**Determination of the share of Ge replaced by C at which SiGe (Imm2) attains a specified volume per atom**

The share of Ge replaced by C at which the volume per atom of SiGe (Imm2) reaches 11.073 Å³, within 0.500 Å³, is sought. It is determined by calculations with PET-OMat-S in UPET 0.3.1. Calculations are available only at the settings 0, 16.7, 66.7, 83.3 and 100 %.

A first calculation is made at 66.7 %, with the result 13.564 Å³. Too high a value is obtained, and with one run alone the direction cannot be judged. A second run at 0 % gives 21.945 Å³.

From a straight line through the two latest points, the target is expected at about 87 %. A run at 83.3 %, the nearest possible setting, gives 12.318 Å³. A straight line through the last two runs reaches the target at about 94 %. The nearest available setting, 100 %, gives 10.998 Å³. The result agrees with the target, 11.073 Å³, to within the tolerance. The search is therefore stopped.